# Tuning the density of InSb (zinc blende) by strain along [111] under uniaxial stress

To find the strain along [111] under uniaxial stress at which InSb (zinc blende) has a density of 5.797 g/cm³ within 0.005 g/cm³, runs at several settings are calculated with LDA in SIESTA. Calculations are available only at -1.6, -0.8, 0, +0.8 and +1.6 %.

A first run at -1.6 % yields 5.824 g/cm³. So far the value is too high. It is known that stretching a crystal usually lowers its density, and this points to 0 % as the next setting. The calculation there gives 5.778 g/cm³.

By a linear estimate from the last two runs, the target lies at about -0.66 %. The closest setting that can be used is -0.8 %, and it gives 5.800 g/cm³. The target is reached within the tolerance, and the search finishes here.